To find the biaxial strain in the (111) plane for which the band gap of MgTe2 (Pa-3) equals 1.27 eV within 0.01 eV, we run a series of rSCAN calculations in GPAW 26.7.0. We used crystal structures relaxed earlier with PBE. We can run calculations at -1.5, -0.75, 0, +0.75 and +1.5 %, and at no other settings.

The first run, at 0 %, gives 1.32 eV.

Since the result is too high and the direction is not yet known, a second run at -0.75 % is needed. It yields 1.30 eV.

A linear estimate from the last two results puts the target near -1.88 %. We therefore run at -1.5 %, the closest available setting, and obtain 1.27 eV.

The result falls within the tolerance, which completes the search in three runs.

All runs mentioned above appear in the table below, arranged in the order in which they were performed.

| strain (%) | band gap (eV) |
|---|---|
| 0 | 1.32 |
| -0.75 | 1.30 |
| -1.5 | 1.27 |